## Looking through crystals of space group R3 for the target maximum zone-centre phonon frequency without LO shift

Task: among 16 crystals of space group R3, locate one whose maximum zone-centre phonon frequency without LO shift lies within 20.0 cm⁻¹ of 725.1 cm⁻¹. Each candidate gets its own SevenNet-l3i5 calculation in SevenNet 0.13.0. The mean atomic mass is already known for every candidate:

```
candidate,mean atomic mass (u)
CaSc2ZrO6,31.72
Mg2GeSnS6,43.23
Ti2CdGeO6,37.68
YAlIn2O6,44.15
GaIn2BiO6,60.43
Li2ZnCdF6,30.57
Sc3Al4GaO12,25.23
AlIn6Sb7,112.02
Al3InO6,29.18
Co3IrSi3Ge,65.74
CaSc2TiO6,27.39
CaSc2HfO6,40.45
Hf3Si3N8,52.27
CaZnSn2O6,43.89
LuScAlBiO6,55.19
Li2NbAsO6,27.77
```

Earlier results for crystals of space group R3 show that those with a higher mean atomic mass mostly have a lower maximum zone-centre phonon frequency without LO shift. This guides the choice of candidates.

CaSc2HfO6 goes first, with a maximum zone-centre phonon frequency without LO shift of 632.3 cm⁻¹. Below target, so a lower mean atomic mass is next: Li2NbAsO6 (27.77 u) gives 717.1 cm⁻¹. That settles it. This crystal is the one sought, found after two runs.